## Finding the biaxial strain in the (001) plane that gives SnPbO3 (Amm2) a chosen mean nearest-neighbour distance

The question here is at which biaxial strain in the (001) plane the mean nearest-neighbour distance of SnPbO3 (Amm2) comes to 2.0929 Å, to within 0.0010 Å. Calculations with PBEsol in VASP 6.6.1 are used to find it. Only the following settings can be computed: -3.6, -2.4, -1.2 and 0 %.

We begin at 0 %, which gives 2.1043 Å.

The result is too high. Physics helps with the next choice here: stretching a crystal usually moves its atoms apart. Following this, we move to -1.2 %, which gives 2.0991 Å.

A linear estimate from the last two runs points to about -2.6 %. The nearest setting we can use is -2.4 %, and it gives 2.0928 Å.

So -2.4 % is the answer, with a value of 2.0928 Å. We needed three runs to reach it.